At what share of Co replaced by Al does the density of LiCoO2 (R-3m) reach 4.44 g/cm³ within 0.08 g/cm³? Runs with PET-OMat-S in UPET 0.3.1 settle this. Calculations are available only at 0, 33.3, 66.7 and 100 %, so the answer must be chosen from these settings.

Starting at 66.7 % gives 3.86 g/cm³. The value is below the target. As a single point gives no direction, the next run is at 100 %, which yields 3.32 g/cm³. A linear estimate places the target at about 31 %. At 33.3 %, the nearest available setting, the result is 4.44 g/cm³. The result is within the tolerance, which ends the search after three runs.